# Formation energy across crystals of space group I-4: locating a target value

To find a crystal with a formation energy of −2.84 eV/atom within 0.10 eV/atom among 9 crystals of space group I-4, candidates are calculated one after another with PBE in CP2K 2026.2. For each candidate, the volume per atom is known from earlier calculations and appears in the following table.

<table>
<tr><th>candidate</th><th>volume per atom (Å³)</th></tr>
<tr><td>ScPS4</td><td>25.021</td></tr>
<tr><td>SrHfTiPbO6</td><td>13.219</td></tr>
<tr><td>MgSi2GeP4</td><td>21.321</td></tr>
<tr><td>ZrHfSi2O8</td><td>9.935</td></tr>
<tr><td>ZrHfSiGeSe8</td><td>23.175</td></tr>
<tr><td>LiCdAsO4</td><td>15.109</td></tr>
<tr><td>SiGe2SnN4</td><td>14.474</td></tr>
<tr><td>TiSiGe2N4</td><td>13.566</td></tr>
<tr><td>BaRuSnPbO6</td><td>14.118</td></tr>
</table>

Earlier results show a trend among crystals of space group I-4: the volume per atom and the formation energy mostly rise together, so a larger volume per atom points to a higher formation energy. The candidates are chosen accordingly. Calculation starts with ZrHfSiGeSe8, whose formation energy comes out at −0.63 eV/atom. The next candidate, SrHfTiPbO6, has a smaller volume per atom of 13.219 Å³, chosen because the last result was too high. Its result is −2.87 eV/atom. The search therefore ends here, with this crystal as the one sought.